To identify which of 8 crystals that contain titanium had an elastic constant C33 of 344.11 GPa within 20.00 GPa, the candidates were calculated individually with PBEsol in the unnamed code.

For each candidate, the mean nearest-neighbour distance obtained in earlier calculations is listed in the table that follows.

```
candidate	structure	mean nearest-neighbour distance (Å)
Ti2CuRu	P4mm	2.5610
ZrTi2N3	I4/mmm	2.0854
TiTaSi2	R-3m	2.5224
Hf2TiNbN4	I-4m2	2.1849
Ti3Cu2	I4/mmm	2.6030
TiSiS4	I4_1/amd	2.1808
TiMoSiC	P6_3mc	2.2272
Ti2TaAl5	P4/mmm	2.7631
```

Among crystals that contain titanium, a larger mean nearest-neighbour distance had been found mostly to go with a lower elastic constant C33 in earlier results. The search made use of this trend.

TiTaSi2 was calculated first, and its elastic constant C33 was found to be 168.00 GPa.

The value lay below the target, so the search moved to a smaller mean nearest-neighbour distance. For TiMoSiC, with 2.2272 Å, the calculation gave 334.21 GPa.

The crystal was therefore the one sought, and the search concluded.